At which biaxial strain in the (001) plane does Fe5SiB2 (I4/mcm) have a volume per atom of 9.578 Å³, to within 0.010 Å³? We address this with PBE calculations in VASP 6.6.1. Only the settings -2.4, -1.6, -0.8 and 0 % were available for the runs.

We begin at -0.8 %. The result is 9.684 Å³. The result so far is too high. It is known that stretching a crystal usually gives it more volume. The next run therefore uses -2.4 %. It gives 9.540 Å³.

The runs at -2.4 % and -0.8 % lie on opposite sides of the target. The next setting, -1.6 %, lies between them. It yields 9.610 Å³. Neither -2.4 % nor -1.6 % gives a result within the tolerance. Their results lie on opposite sides of the target of 9.578 Å³. The closest value is 9.610 Å³, from -1.6 %. Linear interpolation between them gives approximately -1.97 %.